# Searching crystals of four elements for a target bulk modulus

The goal is a crystal with a bulk modulus of 34 GPa, within 7 GPa. The candidates are 13 crystals of four elements. We compute them one after another with SevenNet-l3i5+D3(BJ) in SevenNet.

The table gives the volume per atom of the candidates, taken from earlier calculations.

| candidate | volume per atom (Å³) |
|---|---|
| TiPtSe2S2 (Pm) | 19.312 |
| Ba2TiPbO6 (Fm-3m) | 14.459 |
| In6Te4SeS (Cm) | 29.121 |
| ScAl2GaO6 (P-3m1) | 10.086 |
| Hf2PS2Cl (Pm) | 22.035 |
| GaInB2N4 (P-42m) | 9.200 |
| Al3In3Se4S2 (Cm) | 26.028 |
| MgSc2PbO6 (Imm2) | 12.251 |
| NaLaSn2O6 (P4/mmm) | 13.375 |
| Zn3CdHg2Se6 (Cm) | 25.916 |
| Al5SbAs2P2 (Imm2) | 22.858 |
| NaTi2BiO6 (P4mm) | 12.386 |
| NaYSn2O6 (P4/mmm) | 13.006 |

In earlier results for crystals of four elements, a larger volume per atom usually accompanies a lower bulk modulus. Candidates are chosen with this in mind.

MgSc2PbO6 is calculated first. The result is 138 GPa. Since the value is above the target, we try Hf2PS2Cl, with a larger volume per atom of 22.035 Å³. This gives 37 GPa. The target, 34 GPa, is thus met by this crystal. In total the search took two runs.